## Selecting crystals of space group I4/mmm that contain nitrogen by their shear modulus

Calculations with MACE-MPA-0 in MACE were used to find which of 11 crystals of space group I4/mmm that contain nitrogen has a shear modulus of 30 GPa, within 5 GPa. We calculated one candidate at a time. Earlier calculations provide the formation energy for every candidate. These values are given in the following table.

<table>
<tr><th>candidate</th><th>formation energy (eV/atom)</th></tr>
<tr><td>TiNb2CN2</td><td>-1.02</td></tr>
<tr><td>MgCd2N2</td><td>0.34</td></tr>
<tr><td>Lu5YAl2N2</td><td>-0.99</td></tr>
<tr><td>Cr4Fe3RuN2</td><td>-0.13</td></tr>
<tr><td>HfTi2CN2</td><td>-1.49</td></tr>
<tr><td>Y2Sc3N5</td><td>-1.81</td></tr>
<tr><td>Zr3CN2</td><td>-1.52</td></tr>
<tr><td>ZrTa2N3</td><td>-1.22</td></tr>
<tr><td>HfTi2N3</td><td>-1.78</td></tr>
<tr><td>Ti3Nb2N5</td><td>-1.45</td></tr>
<tr><td>Sc2Al2As3N</td><td>-0.79</td></tr>
</table>

Among crystals of space group I4/mmm that contain nitrogen, a higher formation energy mostly goes with a lower shear modulus, according to earlier results. We use this to guide the search.

The first candidate was Ti3Nb2N5, with a shear modulus of 127 GPa. To lower the result, the next candidate needed a higher formation energy. Cr4Fe3RuN2, with -0.13 eV/atom, gave 120 GPa. The last result exceeded the target. We therefore moved to a higher formation energy and calculated MgCd2N2 (0.34 eV/atom), obtaining 23 GPa. The search ended without a match. Given the results so far and the rule that guided the search, the wanted crystal should have a formation energy between -0.13 eV/atom and 0.34 eV/atom. None of the untried candidates falls within this interval. The closest result was that of MgCd2N2, at 23 GPa.